Here we search 9 crystals of space group P-4m2 for a longitudinal speed of sound of 5.09 km/s within 0.09 km/s. We run MACE-MPA-0 calculations in MACE, one candidate after the other.

The following table gives the volume per atom for each candidate, as obtained in earlier calculations.

```
candidate    volume per atom (Å³)
Mg2Fe3Co3C2                 11.05
ZnCoTe2                     27.02
Ga3CuP2Te2                  24.34
FeCo3Ni3Pt                  11.75
La4MnFe3Si4                 19.81
Ga3CuP2Se2                  21.77
TaIr2Mo5                    15.60
Ge2SnPb                     30.34
Ga3CuP2S2                   20.09
```

The search is guided by a trend seen in earlier results for crystals of space group P-4m2, where a larger volume per atom mostly goes with a lower longitudinal speed of sound.

We start with FeCo3Ni3Pt. Its longitudinal speed of sound is 5.62 km/s.

Too high. We therefore choose TaIr2Mo5, with a larger volume per atom of 15.60 Å³, and obtain 5.11 km/s.

This result agrees with 5.09 km/s within the tolerance, and the search ends with this crystal after two runs.